# Search over thickness of a film with (111) faces for a prescribed band gap in Na2S (antifluorite)

Target: a band gap of 2.436 eV (tolerance 0.005 eV) for Na2S (antifluorite), adjusted through the thickness of a film with (111) faces. Method: PBE, Quantum ESPRESSO. Prior to these calculations, the crystal structures were relaxed with r2SCAN. Calculations are available only at 3.8, 7.5, 11.3 and 15.1 Å.

The search starts at 7.5 Å, with a result of 2.399 eV. Since the result falls short of the target and one run does not indicate the direction, a second calculation was made at 3.8 Å. It yields 2.323 eV. Moving in the opposite direction, to 11.3 Å, gives 2.425 eV. Moving on in the same direction to 15.1 Å gives 2.438 eV. This value lies within the tolerance of the target, and the search stops here.